The question is which share of Ni replaced by Cu brings the lattice parameter c of NiS (NiAs type) to 5.2969 Å, within 0.0003 Å. Calculations with PET-MAD-S 1.6 in UPET answer it. The set of possible settings is limited to 0, 5.56, 8.33 and 16.67 %.

Run one is at 5.56 %. It gives 5.2961 Å. Too low. A probe at 8.33 % is needed to find the direction. It yields 5.2975 Å. The results for 5.56 % and 8.33 % straddle 5.2969 Å. These settings are neighbours. Neither result is close enough. 8.33 % gives the nearest value, 5.2975 Å. A straight line between the two results meets the target near 7.1 %.